Ta3VO10 (Pm): setting the lattice parameter a by pressure

Using SIESTA with PBEsol+U, we look for the pressure at which the lattice parameter a of Ta3VO10 (Pm) comes to 6.274 Å, to within 0.020 Å. Sampling is restricted to 0, 3, 6 and 12 GPa, with nothing in between.

With 6 GPa as the starting point, the value is 6.425 Å.

It is known that pressure usually shortens the lattice parameters. With the current value too high, that points to 12 GPa, and the run there gives 6.274 Å. This falls within the tolerance, so the search for 6.274 Å ends with two runs.